Target: a lattice parameter c of 7.492 Å for Ga2B3P2N3 (Cm), within 0.008 Å, set by pressure. Runs use PBE in VASP. Settings other than 0, 5, 10 and 15 GPa are not available.

Starting at 0 GPa gives 7.596 Å. With the value too high and given that pressure usually shortens the lattice parameters, the next run uses 10 GPa. It gives 7.488 Å.

The result is within the tolerance, so the search stops here, after two runs. Between the runs, interpolation gives 7.492 Å at about 9.63 GPa.